For GeSnN2 (R-3m), the pressure is varied until the lattice parameter a is 3.276 Å within 0.002 Å. Each run is an r2SCAN calculation in the unnamed plane-wave code. We can run at 0, 2.5, 5 and 7.5 GPa, nothing in between.

A first calculation at 7.5 GPa yields 3.249 Å. Current result too low, and pressure usually shortens the lattice parameters, so the search moves to 2.5 GPa. Result: 3.275 Å. The search ends with this run, as the result lies within the tolerance.